Suppose we need an electron affinity of 2.95 eV, within 0.08 eV, and have 13 films that contain sulfur to choose from. Using PBE0@PBE in GPAW, we calculate the electron affinity of one candidate after another. All structures had first been relaxed with a separate method, r2SCAN. We start from the band gap values of the candidates, which come from earlier calculations:

```
candidate       crystal structure    film  band gap (eV)
HfSnS4(110)                  Imma   7.8 Å          2.520
KSbS2(001)                   C2/c  11.7 Å          2.826
Ag3PS4(100)                Pmn2_1   3.8 Å          3.483
AgGaS2(110)                 I-42d  14.0 Å          3.418
KBiS2(11-20)                 R-3m   8.2 Å          3.417
KInS2(11-20)                 R-3m   7.9 Å          4.111
PbSbS2Br(100)                C2/m  20.5 Å          2.114
MgCdSeS(11-20)               P3m1   6.2 Å          3.883
Mg3Se2S(11-20)               P3m1   6.2 Å          4.382
CaSO4(100)                   Cmcm   3.5 Å          7.605
Cd2HgS3(11-20)               P3m1   4.1 Å          3.362
Cd2HgTe2S(010)               Imm2   4.5 Å          2.885
Pb3Se2S(010)                 Immm   6.0 Å          2.682
```

In earlier results for films that contain sulfur, the electron affinity mostly falls as the band gap rises, so a larger band gap points to a smaller electron affinity. This guides our choice.

Starting with PbSbS2Br(100), we get an electron affinity of 3.74 eV. Since the value is too high, the next candidate has a larger band gap: Cd2HgS3(11-20) with 3.362 eV, giving 3.46 eV. Too high. We pick a crystal with a larger band gap, KInS2(11-20) (4.111 eV), and get 2.17 eV. From the last two results, a linear estimate gives a band gap of about 3.658 eV. We take Ag3PS4(100), the nearest remaining crystal at 3.483 eV, and get 2.93 eV. This is the crystal we were looking for.